**KMg4As2P (P4/mmm): finding the pressure that gives a chosen lattice parameter c**

At what pressure does the lattice parameter c of KMg4As2P (P4/mmm) reach 10.10 Å, within 0.03 Å? Calculations with PBEsol in Quantum ESPRESSO answer this question. Only the settings 0, 1, 2, 3 and 4 GPa can be computed.

The search starts at 3 GPa, where the value is 9.67 Å. The current value is too low. Since pressure usually shortens the lattice parameters, the setting should move accordingly. The next run uses 1 GPa. Its value is 9.93 Å. A linear estimate from the last two runs puts the target near −0.3 GPa. We run at 0 GPa, the closest available setting, and obtain 10.11 Å. This lies within the tolerance. The search ends here.